Calculations with PBEsol in the unnamed code are used to find, among 13 crystals that contain selenium, a crystal whose volume per atom equals 25.5 Å³ to within 0.4 Å³. Only one candidate is calculated at a time. Known values of the mean atomic mass are collected for every candidate in the table below.

```
candidate       structure  mean atomic mass (u)
GaAg2BTeSe3            P1                  82.6
Sn6Te2Se3S           P3m1                 103.0
Li3AlGa2Se3S3          Cm                  43.4
GaPSe2S2               C2                  53.8
Cd2Cu4Si2TeSe7         Cm                  76.0
CaLa2Se4            I-42d                  90.5
AlAgSe2             P-4m2                  73.2
BeAg2SnSe4            I-4                  82.4
NaLiSe2             P-6m2                  47.0
Zn5Te2Se2S            R3m                  77.2
Ag2SeC2SN2             Pm                  47.4
SnSe2               Fd-3m                  92.2
Zr3HfSi4Se2S2        I4mm                  65.5
```

Candidates were chosen with reference to earlier results for crystals that contain selenium, which show that a higher mean atomic mass mostly goes with a larger volume per atom.

For AlAgSe2, the first candidate, the volume per atom is calculated to be 24.1 Å³. This result is too low, so a crystal with a higher mean atomic mass is taken next: BeAg2SnSe4, with a mean atomic mass of 82.4 u. It gives 23.8 Å³. The result for BeAg2SnSe4 departs from the target despite the rule of thumb. Since the mean atomic mass is evidently not all that matters, the search is continued with the remaining candidates. With the result below the target, SnSe2 is selected next for its higher mean atomic mass of 92.2 u. This yields 26.4 Å³. A straight line through the last two results places the target at a mean atomic mass of about 88.8 u. Of the remaining candidates, CaLa2Se4 (90.5 u) comes closest and gives 25.3 Å³. The target is met by CaLa2Se4, which gives 25.3 Å³. In total, four runs were required.